At which biaxial strain in the (111) plane does the volume per atom of CoIrMo6 (Pm-3) come to 15.018 Å³, within 0.020 Å³? This was answered with PBE calculations in VASP. Runs were possible only at -0.75, 0, +0.75 and +1.5 %.

Run 1 was made at 0 % and gave 15.105 Å³.

It is known that stretching a crystal usually gives it more volume. Because the current value was too high, -0.75 % was chosen next. It gave 15.005 Å³.

That met the target of 15.018 Å³ within the tolerance, which closed the search.